At which share of N replaced by C does the density of TaNbVN3 (P-6) come to 9.44 g/cm³, within 0.03 g/cm³? This is determined here with PBEsol calculations carried out in VASP. For this question, the available settings are 0, 33.3, 66.7, 83.3 and 100 %. Runs at any setting in between cannot be made.

The first calculation, at 0 %, gives 9.67 g/cm³. With the first run at an extreme setting and its value too high, all remaining choices lay on one side. Of these, 66.7 % was taken next. Its result was 9.24 g/cm³. A straight line through the last two results reaches the target at about 36 %. The nearest available setting is 33.3 %, which gives 9.43 g/cm³. The value now agrees with the target of 9.44 g/cm³ within the tolerance, and the search is complete after three runs.